NiPtSiGe (Pm): density against pressure

Task: find the pressure at which the density of NiPtSiGe (Pm) reaches 10.874 g/cm³, within 0.040 g/cm³. Calculations with SCAN in VASP. Runs are available only at 0, 5, 10 and 15 GPa.

Initial setting 0 GPa, result 10.586 g/cm³. 5 GPa was chosen next because pressure raises the density and the value so far is too low. It gives 10.867 g/cm³. The result is close enough to 10.874 g/cm³. Search ends.